This part concerns Cd4CuAs3 (P-6m2). Using PBEsol calculations in GPAW, I search for the pressure at which its change in volume per atom is −3.607 %, give or take 0.100 %. Runs are possible only at 0.5, 1, 1.5 and 2 GPa, so the answer has to come from these settings.

At 0.5 GPa I get −0.956 %. Since the first value, taken at one end of the available settings, was too high, the remaining candidates all lie on a single side. Next comes 1.5 GPa, and it gives −2.790 %. Drawing a straight line through the last two results, I estimate the target at roughly 1.95 GPa. I ran the closest available setting, 2 GPa, and got −3.635 %. This is within the tolerance, so I stopped the search after three runs.